Finding the biaxial strain in the (001) plane at which AlGa2Sb3 (Imm2) reaches a target mean nearest-neighbour distance

In this section I look for the biaxial strain in the (001) plane that brings the mean nearest-neighbour distance of AlGa2Sb3 (Imm2) to 2.70 Å, within 0.01 Å, with calculations done in UPET at the PET-MAD-S 1.6 level. Only the settings 0, +1.2, +2.4 and +3.6 % were available for the runs.

Starting at 0 %, the calculation returns 2.66 Å. Physics gives a clear hint here: stretching a crystal usually moves its atoms apart. With the value too low, the next setting to try was +2.4 %, and it produced 2.68 Å. Since the last change moved the value the right way but not far enough, I went further to +3.6 %, where the result is 2.70 Å. This value is sufficiently close to the target, and so no further runs were needed.